## Adjustment of strain along [010] under uniaxial stress to reach a chosen mean nearest-neighbour distance for Al5NiCu2Rh2 (C2/m)

At which strain along [010] under uniaxial stress the mean nearest-neighbour distance of Al5NiCu2Rh2 (C2/m) reaches 2.461 Å, within 0.001 Å, is determined below by a series of PBEsol calculations in VASP. The available runs are restricted to the settings -1.6, -0.8, 0, +0.8 and +1.6 %.

The search starts at 0 %, where the result is 2.455 Å.
As the current value is too low and stretching a crystal usually moves its atoms apart, the search moves to +0.8 %. The result there is 2.458 Å.
Drawing a straight line through the two most recent results gives about +1.60 % for the target. The run at +1.6 %, the nearest available setting, gives 2.461 Å.
This meets the target within the tolerance, and the search is concluded.